### Setting biaxial strain in the (10-10) plane to reach a chosen Fermi velocity in ScB2 (P6/mmm)

At which biaxial strain in the (10-10) plane does the Fermi velocity of ScB2 (P6/mmm) reach 6.033 ×10⁵ m/s, within 0.008 ×10⁵ m/s? This is determined here through PBEsol calculations in the unnamed code. The admissible settings are limited to -1.6, -0.8, 0, +0.8 and +1.6 %.

At 0 %, the initial calculation yields 6.070 ×10⁵ m/s. The first value lies above the target. To determine which way to proceed, a second calculation is made at -0.8 %, giving 6.107 ×10⁵ m/s. The straight line through the previous two results meets the target at about +0.80 %. Taking the nearest available setting, +0.8 %, the value obtained is 6.029 ×10⁵ m/s. This lies within the tolerance, and the search ends here.